### Finding the biaxial strain in the (001) plane that gives AlGa3P4 (Amm2) a chosen volume per atom

The aim here is to find the biaxial strain in the (001) plane that gives AlGa3P4 (Amm2) a volume per atom of 20.337 Å³, within 0.030 Å³. All runs use PBEsol, in VASP. The available runs are limited to -1.5, -0.75, 0, +0.75 and +1.5 %.

The first setting is 0 %. It gives 20.183 Å³. The result so far is too low. Since stretching a crystal usually gives it more volume, the next setting is +0.75 %. It gives 20.342 Å³. This lies close enough to the target of 20.337 Å³. The search stops after two runs. Interpolating between the runs gives about +0.726 % for exactly 20.337 Å³.